### Finding the pressure that gives CrSBr (Pmmn) a wanted lattice parameter a

We want to find the pressure at which the lattice parameter a of CrSBr (Pmmn) reaches 3.50 Å, within 0.01 Å. To answer this, we run calculations with rev-vdW-DF2 in VASP 6.6.1. For this question, the available settings are 0, 2, 4 and 6 GPa, and we cannot compute any values in between.

The first run, at 0 GPa, gives 3.52 Å. So far the result is too high. We know that pressure usually shortens the lattice parameters. This points to 2 GPa, which yields 3.50 Å. This lies within the tolerance of the target, so the search ends after two runs.